Using PBE in the unnamed code, the biaxial strain in the (010) plane is varied until the density of VSiGe (F222) lies within 0.01 g/cm³ of 5.95 g/cm³. Only the settings 0, +0.8, +1.6 and +2.4 % were available for the runs.

At 0 %, the first run yields 6.08 g/cm³. The value so far is too high. Since stretching a crystal usually lowers its density, the next setting is +1.6 %, which gives 5.95 g/cm³. Here the target of 5.95 g/cm³ is met within the tolerance, after two runs in total.